### On the biaxial strain in the (001) plane required for a prescribed volume per atom of Gd2SiGe (Amm2)

The aim is to identify the biaxial strain in the (001) plane for which Gd2SiGe (Amm2) exhibits a volume per atom of 22.975 Å³ within 0.060 Å³. The calculations employ PET-OMat-S as implemented in UPET. In the present work, only the settings -1.6, -0.8, 0, +0.8 and +1.6 % were accessible to calculation.

An initial calculation at 0 % yields 23.159 Å³.

The value obtained so far is too high. Since stretching a crystal usually gives it more volume, the next run used −0.8 %, which gave 22.858 Å³.

With the target of 22.975 Å³ falling between the results for −0.8 % and 0 %, and no further setting available between them, the search ends without a result inside the tolerance. The nearest value, 22.858 Å³, is obtained for −0.8 %. By linear interpolation, the target would correspond to approximately −0.49 %.